For SiGeO4 (Cmmm), the biaxial strain in the (001) plane giving a mean nearest-neighbour distance of 1.8182 Å (within 0.0008 Å) is determined by PBE calculations in Quantum ESPRESSO. Calculations are available only at -0.8, 0, +0.8 and +1.6 %.

At +0.8 %, the first run yields 1.8288 Å. The current value is too high, and stretching a crystal usually moves its atoms apart. The search therefore moves to -0.8 %, which yields 1.8178 Å. The result is within tolerance, which ends the search after two runs. An interpolation between runs gives about -0.742 % for exactly 1.8182 Å.